Sought: the number of layers that gives WS2 (R3m) a minimum direct gap of 1.77 eV, within 0.01 eV. All runs were made with PBE+D3(BJ) in VASP. No settings other than 1, 2, 3 and 4 layers were considered in the calculations.

At 2 layers, the first run yields 1.85 eV. The value is too high. Since one run does not show which way to go, a second run is made at 3 layers. It gives 1.77 eV. This value lies within the tolerance, so the search was concluded after two runs.